The question was at which share of C replaced by Ge the maximum zone-centre vibration frequency of C (diamond) comes to 1229.6 cm⁻¹, within 50.0 cm⁻¹. I answered it by calculations with PET-OMat-S in UPET 0.3.1. The calculations can only be carried out at 0, 25, 62.5, 87.5 and 100 %, so the answer is limited to these settings.

The calculation at 100 %, the first of the series, gave 277.2 cm⁻¹. 87.5 % was tried next, because the first run, made at the end of the range of settings, gave a value that was too low and left candidates on one side only. It gave 494.0 cm⁻¹. A linear estimate from the last two runs places the target at about 45 %. I ran the nearest available setting, 62.5 %, and obtained 592.8 cm⁻¹. The last step went the right way but not far enough, so I went further, to 25 %. It gave 991.8 cm⁻¹. Drawing a straight line through the last two results, one arrives at about 3 %. The closest setting available is 0 %, and it gave 1243.8 cm⁻¹. As this is within the tolerance, no further runs were needed. The search took five runs in total.